# Crystals that contain carbon screened for a target minimum direct gap

There are 10 crystals that contain carbon to choose from. The aim is a minimum direct gap of 1.734 eV, within 0.100 eV. Candidates are calculated one after the other with PW91 in GPAW 26.7.0. Before these calculations, all structures were relaxed with PBEsol.

Each candidate is listed with its mean atomic mass, which is known beforehand.

```
candidate  structure  mean atomic mass (u)
Na2MgC2O6        R-3                 17.30
Ag2CO3          C2/m                 45.96
MgAg2C2O6        R-3                 32.73
ZnCO3           R-3c                 25.08
SiC             P3m1                 20.05
GeC2O6          C222                 21.41
Cs4CuRhC4      P-3m1                 74.61
TiSiC2          P3m1                 24.99
PbCO3           Pnma                 53.44
SiC         wurtzite                 20.05
```

For crystals that contain carbon, earlier results indicate that the mean atomic mass and the minimum direct gap tend to move in opposite directions. This informs which candidate to try.

We begin with Cs4CuRhC4. The result is 1.003 eV. The value is too low. A lower mean atomic mass is called for, so Ag2CO3 comes next (45.96 u). The result is 0.387 eV. Against expectation, Ag2CO3 moved away from the target. The mean atomic mass is a useful guide, but not a complete one. We proceed. With the value too low, MgAg2C2O6 is chosen next for its lower mean atomic mass of 32.73 u. The calculation returns 1.687 eV. The search is complete after three runs. This is the crystal sought.